The question for HfTiSi4 (Amm2) is which strain along [100] under uniaxial stress puts its volume per atom at 15.44 Å³, allowing 0.01 Å³ either way. We find out with PET-OMat-S calculations in UPET 0.3.1. Calculations were possible only at -1.2, 0, +1.2 and +2.4 %.

The first run, at 0 %, gives 15.41 Å³. The value so far is too low. Since stretching a crystal usually gives it more volume, the next setting should lie on the side that corrects this, so we try +1.2 %, which gives 15.48 Å³. The results for 0 % and +1.2 %, two neighbouring settings, bracket the target of 15.44 Å³, but each lies outside the tolerance. The nearest is the one for 0 %, which gives 15.41 Å³. A straight line between the two results crosses the target at about +0.5 %.